**Finding the thickness of a film with (110) faces at which AlN (zinc blende) reaches a given band gap**

We want to find the thickness of a film with (110) faces that brings the band gap of AlN (zinc blende) to 2.544 eV, with a tolerance of 0.050 eV, using PBE calculations in Quantum ESPRESSO. We are restricted to the settings 4.7, 7.8, 10.9 and 14 Å, and no other runs can be performed.

We begin at 4.7 Å and obtain 1.599 eV. The value from the first run, made at an extreme setting, is too low. Because no setting lies further out on that side, the search must turn toward the others, and the next run, with 10.9 Å, gives 2.526 eV. Since this is close enough to the target of 2.544 eV, no further runs are needed.